We sought the biaxial strain in the (11-20) plane at which the in-plane stress of InAs (wurtzite) reaches 0.73 GPa, within 0.07 GPa, using GFN1-xTB calculations in tblite. Runs can be carried out only at -1, -0.5, +0.5 and +1 %, with no intermediate settings.

At +0.5 %, the initial run returns 0.38 GPa.

It is known that more stretching needs more tensile stress. As the value reached so far is too low, the search moves to the side this points to, where +1 % gives 0.76 GPa. This agrees with the target of 0.73 GPa within the tolerance, and the search therefore ends here.